### Selection from crystals that contain ruthenium by density

Which of 12 crystals that contain ruthenium has a density of 8.08 g/cm³, within 0.50 g/cm³? The density is calculated for one candidate at a time with TM in VASP.

The table below lists the mean atomic mass already known for each candidate.

| candidate | mean atomic mass (u) |
|---|---|
| AlGa3Ru2 (C2) | 73.05 |
| TaRuPb2O6 (P4/mmm) | 79.24 |
| Al2Ru (Fddd) | 51.68 |
| Fe2RuSn (F-43m) | 82.87 |
| Sr2TiRuO6 (Fm-3m) | 42.02 |
| K2ZrRuO6 (Fm-3m) | 36.65 |
| Al3GaRu2 (C2) | 58.80 |
| IrRuWMo (Pmmm) | 143.27 |
| TaRu3 (Cu3Au type) | 121.04 |
| Al5Ru (I4/mcm) | 39.33 |
| GaRu (CsCl type) | 85.40 |
| IrRu (C2/m) | 146.64 |

Trend from earlier results, limited to crystals that contain ruthenium: higher mean atomic mass, mostly higher density. Candidates are picked accordingly.

For IrRuWMo, the first candidate, the density comes out as 16.19 g/cm³.

This is too high, so the next candidate has a lower mean atomic mass: AlGa3Ru2, with 73.05 u. It gives 8.77 g/cm³.

From the last two points, a linear estimate points to a mean atomic mass of roughly 66.52 u. Al3GaRu2, with 58.80 u, is the nearest candidate left. Its result is 7.12 g/cm³.

The search stops here with no match. For the mean atomic mass, the results so far and the search rule give a range of 58.80 u to 73.05 u, which contains no untried candidate. In total, three runs were made, and the closest was AlGa3Ru2 with 8.77 g/cm³.